We want the biaxial strain in the (10-10) plane at which Si3Ge (P3m1) has a mean nearest-neighbour distance of 2.3671 Å, to within 0.0020 Å. The runs use LDA in GPAW. The available settings are -2, -1, 0, +1 and +2 %. There are no runs at any other setting.

At 0 %, the result is 2.3545 Å. We know that stretching a crystal usually moves its atoms apart. With the current value too low, that points to +2 %, and the run there gives 2.3663 Å. That is close enough to 2.3671 Å, within the tolerance, so the search ends after two runs.